The aim is to find the strain along [0001] under uniaxial stress at which the uniaxial stress of GaInS2 (P-6m2) reaches -0.7 GPa, within 0.1 GPa, using PBE+D3(BJ) calculations in VASP. We can run the calculations at -3, -1.5, +1.5 and +3 %, and at no other settings.

The search begins at -3 %, which gives -1.4 GPa.

So far the result is too low. It is known that more stretching needs more tensile stress. Following this, the search moves to -1.5 % and obtains -0.7 GPa.

The search is complete after two runs, since the value meets the tolerance.